Which of the 11 crystals that contain magnesium has an effective electron mass of 1.52 mₑ, give or take 0.06 mₑ? I checked one candidate at a time with r2SCAN+rVV10 calculations in VASP. Before these calculations, I relaxed the structures with PBEsol.

Here is the band gap for each candidate, taken from earlier calculations:

```
candidate	band gap (eV)
Mg4Te2SeS (Amm2)	2.34
MgZn5O6 (C222)	1.51
Li3Mg2AgC4O12 (P1)	3.48
Mg2TiGeO6 (R3)	3.73
Li2MgC2O6 (R-3)	5.13
Mg4HgTe5 (R3m)	1.13
LiMgAgC2O6 (R3)	2.89
RbMg4ScAs4 (P2/m)	0.74
MgGeN2 (R3m)	0.60
MgZnSe2 (R-3m)	0.85
LaLuMgSe4 (I4mm)	1.45
```

For crystals that contain magnesium, previous results suggest that the band gap and the effective electron mass mostly rise together. Candidates with a larger band gap should therefore have a larger effective electron mass, and I chose on that basis.

Starting with RbMg4ScAs4, I got an effective electron mass of 0.43 mₑ.

Since the result was too low, I moved to a crystal with a larger band gap, Li3Mg2AgC4O12 (3.48 eV), and got 1.32 mₑ.

Drawing a straight line through the last two points suggests a band gap of roughly 4.10 eV. The closest remaining candidate is Mg2TiGeO6, at 3.73 eV, which gave 1.54 mₑ.

That puts it within the tolerance, so I stopped the search with this crystal.